This search covers 13 crystals of the Cu3Au type that contain titanium. The aim is a density of 7.433 g/cm³, with a tolerance of 0.500 g/cm³, and the density is computed with PBEsol in VASP 6.6.1 for one candidate at a time. To guide the choice, the table gives the mean atomic mass of every candidate, which we already have.

| candidate | mean atomic mass (u) |
|---|---|
| TiAl3 | 32.2 |
| Ti3Sn | 65.6 |
| HfTi3 | 80.5 |
| TiNi3 | 56.0 |
| TiPd3 | 91.8 |
| TiRh3 | 89.1 |
| TiIr3 | 156.1 |
| TiCo3 | 56.2 |
| Ti3In | 64.6 |
| TiPt3 | 158.3 |
| ZrTi3 | 58.7 |
| Ti3Rh | 61.6 |
| Ti3Mn | 49.6 |

A useful guide comes from earlier results for crystals of the Cu3Au type that contain titanium: where the mean atomic mass is higher, the density is mostly higher as well.

A first run for TiPd3 yields 10.551 g/cm³. The result is above the target, which points to a crystal with a lower mean atomic mass. Next is Ti3In (64.6 u), giving 6.195 g/cm³. From a linear estimate through the last two points, the target corresponds to a mean atomic mass near 72.3 u. The closest candidate left is Ti3Sn, at 65.6 u, which yields 6.277 g/cm³. The result is below the target, which points to a crystal with a higher mean atomic mass. Next is HfTi3 (80.5 u), giving 7.506 g/cm³. This crystal is the one we were looking for, so the search stops here.